Search over biaxial strain in the (110) plane for a specified minimum direct gap of GaP (zinc blende)

This memo sets out a search for the biaxial strain in the (110) plane giving GaP (zinc blende) a minimum direct gap of 1.772 eV within 0.010 eV, using PBEsol calculations in ABINIT. The settings that can be calculated are -0.5, 0, +0.5 and +1 %. Values in between cannot be run.

A first calculation at -0.5 % yields 1.811 eV.
Because the first setting was at the edge of the range and its value was too high, the remaining settings all lie in one direction. +0.5 % follows and returns 1.679 eV.
A straight line through the last two runs reaches the target at about -0.20 %. The nearest available setting is 0 %, which gives 1.778 eV.
The result is within tolerance of the target of 1.772 eV, and the search closes here.